For GaAlP2 (P-4m2), the biaxial strain in the (001) plane is varied until the in-plane stress comes to 0.73 GPa within 0.10 GPa, with each run calculated by SevenNet-l3i5 in SevenNet 0.13.0. We can run the calculations at -1, -0.5, +0.5 and +1 %, and at no other settings.

The first run, at +1 %, gives 1.06 GPa. So far the result is too high. It is known that more stretching needs more tensile stress. Following this, the search moves to -0.5 % and obtains -0.54 GPa. A straight line through the last two runs reaches the target at about +0.69 %. The nearest available setting is +0.5 %, which gives 0.53 GPa. No available setting gives a result within the tolerance. The target 0.73 GPa falls between the results for +0.5 % and +1 %, two neighbours, and +0.5 % comes closest at 0.53 GPa. Interpolating in a straight line gives about +0.69 %.